Calculations with MACE-MPA-0 in MACE 0.3.16 are carried out at several settings of biaxial strain in the (001) plane in order to determine where the volume per atom of CaCu2O3 (Pmmn) reaches 12.847 Å³, within 0.008 Å³. Calculations are available only at the following settings: -1, -0.5, 0, +0.5 and +1 %.

A first calculation is carried out at +1 %. It gives 12.888 Å³. At this stage the result is too high. It is known that stretching a crystal usually gives it more volume. The search therefore moves to 0 %, where the calculated value is 12.800 Å³. A linear estimate based on the last two results places the target near +0.53 %. The run is made at the closest available setting, +0.5 %, and yields 12.843 Å³. This value agrees with the target of 12.847 Å³ within the tolerance, so no further run is required.